Among 8 elemental crystals, one with a maximum zone-centre phonon frequency without LO shift of 140 cm⁻¹, within 10 cm⁻¹, is to be found. Candidates are calculated one by one with TPSS in VASP 6.6.1. From earlier calculations we already know the mean nearest-neighbour distance of every candidate. These values are collected in the following table.

```json
[
  {"candidate": "Ir", "structure": "hcp", "mean nearest-neighbour distance (Å)": 2.726},
  {"candidate": "Sn", "structure": "diamond", "mean nearest-neighbour distance (Å)": 2.864},
  {"candidate": "Te", "structure": "P3_121", "mean nearest-neighbour distance (Å)": 2.877},
  {"candidate": "Ge", "structure": "diamond", "mean nearest-neighbour distance (Å)": 2.490},
  {"candidate": "Ge", "structure": "P6_3/mmc", "mean nearest-neighbour distance (Å)": 2.485},
  {"candidate": "Se", "structure": "P3_121", "mean nearest-neighbour distance (Å)": 2.412},
  {"candidate": "Si", "structure": "diamond", "mean nearest-neighbour distance (Å)": 2.360},
  {"candidate": "C", "structure": "diamond", "mean nearest-neighbour distance (Å)": 1.547}
]
```

Earlier calculations on elemental crystals show that the maximum zone-centre phonon frequency without LO shift mostly decreases as the mean nearest-neighbour distance increases. This rule, which we apply only to elemental crystals, guides the choice.

Starting with Si, we find a maximum zone-centre phonon frequency without LO shift of 508 cm⁻¹. Too high. We therefore choose Ir, whose mean nearest-neighbour distance is larger (2.726 Å), and find 201 cm⁻¹. A straight line through the last two results puts the target at a mean nearest-neighbour distance of about 2.799 Å. Of the remaining crystals, Sn comes nearest (2.864 Å), and it gives 180 cm⁻¹. We are above the target, so we move to Te, with a larger mean nearest-neighbour distance of 2.877 Å. Its result is 133 cm⁻¹. Since this crystal meets the target, the search is finished after four runs.